Finding the strain along [1-100] under uniaxial stress at which Ga2TeSe (R3m) reaches a chosen minimum direct gap

Calculations with SCAN in GPAW are used to find out which strain along [1-100] under uniaxial stress brings the minimum direct gap of Ga2TeSe (R3m) to 0.47 eV, to within 0.01 eV. A separate method, PBE+D3(BJ), was used to relax the crystal structures before these calculations were made. Calculations can only be carried out at the following settings: 0, +0.75, +1.5 and +2.25 %.

A first run is made at 0 %, and it gives 0.57 eV. Since the first result was too high and it came from the setting at the very end of the range, the search had to move in the only direction left. This led to +0.75 %, which gave 0.52 eV. From the last two runs, a straight line would reach the target near +1.50 %. Since the nearest available setting is +1.5 %, the next run uses it and gives 0.47 eV. Since this lies within the tolerance, no further runs are needed.